Search among crystals with the spinel structure that contain sulfur for a target formation energy

This search determines which of 11 crystals with the spinel structure that contain sulfur reaches a formation energy of -1.53 eV/atom within 0.05 eV/atom. The formation energy is obtained with PBEsol in VASP 6.6.1, for one candidate per run. Table: volume per atom of each candidate, taken from earlier calculations.

| candidate | volume per atom (Å³) |
|---|---|
| Fe2GeS4 | 15.801 |
| Lu2ZnS4 | 21.770 |
| La2CdS4 | 27.956 |
| Cr2NiS4 | 15.524 |
| CrNi2S4 | 14.652 |
| Cr2HgS4 | 18.770 |
| In2HgS4 | 23.019 |
| Lu2CdS4 | 23.466 |
| FeNi2S4 | 14.105 |
| Lu2HgS4 | 23.621 |
| In2CdS4 | 22.847 |

For crystals with the spinel structure that contain sulfur, earlier results indicate that volume per atom and formation energy mostly move in opposite directions: a larger volume per atom goes with a lower formation energy. This relation is used to select candidates. The first candidate is In2HgS4. Its formation energy is -0.51 eV/atom. To lower the result, La2CdS4 is chosen, whose volume per atom is larger (27.956 Å³). Its value is -1.63 eV/atom. The value is too low. Lu2HgS4, with its smaller volume per atom of 23.621 Å³, is calculated next and yields -1.56 eV/atom. The search is complete: the crystal sought has been identified after three runs.